# Screening crystals that contain carbon by estimated Vickers hardness

r2SCAN calculations in the unnamed plane-wave code are run on 14 crystals that contain carbon, one at a time, until one shows an estimated Vickers hardness of 24 GPa within 1 GPa.

Each candidate's volume per atom is already available from earlier calculations, as shown here.

```
candidate  structure  volume per atom (Å³)
Ge5C3          P-43m                14.372
GeC           P6_3mc                11.906
GeC7           P-43m                 7.140
GeSn2C         P-4m2                21.871
Sn5C3          P-43m                20.296
GeSn4C3        P-43m                18.891
Ge7C          Pmn2_1                19.861
Ge7C           P-43m                19.759
Si7GeC8         P3m1                10.524
Si3SnC4        P-43m                11.587
SiSn3C4        P-43m                14.424
SiSnC2          P3m1                13.108
Si7Ge4C           Cm                19.057
SiC4            R-3m                 7.581
```

The choice follows a trend from earlier results for crystals that contain carbon: where the volume per atom is larger, the estimated Vickers hardness is mostly lower. Ge7C (P-43m) is calculated first and gives 9 GPa. This is too low, so the next candidate has a smaller volume per atom: Ge5C3, at 14.372 Å³. It gives 16 GPa. A straight line through the two latest results reaches the target at a volume per atom near 8.215 Å³. SiC4 has the closest volume per atom of the remaining crystals, 7.581 Å³, and yields 43 GPa. A straight line through the last two results puts the target at a volume per atom of about 12.360 Å³. Of the remaining candidates, GeC comes nearest (11.906 Å³) and gives 25 GPa. This is the crystal the search was looking for. It took four runs.